The goal is to find, among 9 films with (001) faces, one with an electron affinity of 2.255 eV ± 0.100 eV. Each candidate is calculated with PW91 in VASP 6.6.1. Before these calculations, all structures had been relaxed with PBE.

Previous calculations provide the band gap of every candidate, as listed below.

\begin{tabular}{lrrr}
\hline
candidate & crystal structure & film & band gap (eV) \\
\hline
SiO2(001) & P4\_12\_12 & 8.9 Å & 3.535 \\
Al2O3(001) & C2/m & 22.0 Å & 2.820 \\
GeO2(001) & P4\_12\_12 & 7.3 Å & 1.934 \\
Ba2HfO4(001) & I4/mmm & 20.4 Å & 2.736 \\
LuScO3(001) & C2/m & 5.9 Å & 3.735 \\
HfO2(001) & I4\_1/amd & 7.9 Å & 3.640 \\
Na3HF2(001) & C2/m & 12.7 Å & 3.860 \\
MgHf2O5(001) & Cmcm & 10.5 Å & 3.540 \\
OsS2(001) & Pa-3 & 11.3 Å & 0.377 \\
\hline
\end{tabular}

Among films with (001) faces, a larger band gap has mostly gone with a smaller electron affinity in earlier results. The search uses this to pick candidates.

The first candidate is SiO2(001), with an electron affinity of 4.681 eV.

The result is above the target. We move to a larger band gap and try Na3HF2(001) (3.860 eV), which gives 0.840 eV.

A linear estimate from the last two results points to a band gap near 3.740 eV. The closest remaining candidate is LuScO3(001), at 3.735 eV, with a result of 2.303 eV.

This crystal matches the target of 2.255 eV, and the search ends after three runs.